Finding the share of Mg replaced by Ge that gives Mg3ZnO4 (Cmmm) a target volume per atom

We want the volume per atom of Mg3ZnO4 (Cmmm) to come to 10.77 Å³, give or take 0.10 Å³, and we look for the share of Mg replaced by Ge that does this. Each run is a PBE calculation in VASP. Keep in mind that runs are possible only at 0, 33.3, 66.7 and 100 %.

Our first calculation is at 100 %. It gives 12.72 Å³. The first run used a setting at one end of the range, and its value came out too high. That leaves only settings on one side, so the next run uses 33.3 %, which gives 10.82 Å³. That is within the tolerance, and the search ends here.